Which of these 15 crystals that contain cadmium comes to an elastic constant C33 of 60.5 GPa, within 3.0 GPa? Each is calculated in turn with PBE using GPAW.

Previous calculations supply the following values of formation energy:

| candidate | structure | formation energy (eV/atom) |
|---|---|---|
| Zn2CdTe3 | P3m1 | −0.451 |
| CdZnS2 | P3m1 | −0.711 |
| Mg2ZnCdO4 | P3m1 | −1.886 |
| BaCd2Sb2 | P-3m1 | −0.553 |
| ZnCd | WC type | 0.093 |
| Mg2ZnCdS4 | P3m1 | −1.075 |
| Cd2HgSeS2 | P3m1 | −0.493 |
| Mg2CdPCl3 | P4/mmm | −1.157 |
| HgCdTe2 | P3m1 | −0.323 |
| BaCd2AsP | P4mm | −0.518 |
| Zn2CdTeSe2 | P3m1 | −0.581 |
| HgCdTe2 | P-4m2 | −0.329 |
| CdS | wurtzite | −0.662 |
| Mg2CdSbCl3 | P4/mmm | −1.032 |
| Zn3CdTe4 | P3m1 | −0.447 |

Among crystals that contain cadmium, a higher formation energy has mostly gone with a lower elastic constant C33 in earlier results, and the search uses this. For Zn3CdTe4, calculated first, the result is 81.9 GPa. To lower the result, we choose HgCdTe2 (P3m1), whose formation energy of −0.323 eV/atom is higher. The calculation gives 60.8 GPa. That settles the search: this crystal is the one wanted.